The target is a uniaxial stress of 0.662 GPa for MgZn2O3 (Imm2), with a tolerance of 0.100 GPa, and the setting to be varied is the strain along [001] under uniaxial stress. The calculations are done with SevenNet-0 in SevenNet. Only the settings -2.4, -1.2, +1.2 and +2.4 % are available for the runs.

As a starting point, a run at +2.4 % yields 1.423 GPa.

More stretching needs more tensile stress, as is known from physics. With the current value too high, this fixes the side on which the next setting lies, and -1.2 % was therefore run. Its result was -0.626 GPa.

A linear estimate from the last two points puts the target at roughly +1.1 %. The next run is therefore made at +1.2 %, the nearest available setting, and gives 0.676 GPa.

With this result the target of 0.662 GPa is met within the tolerance, and the search ends.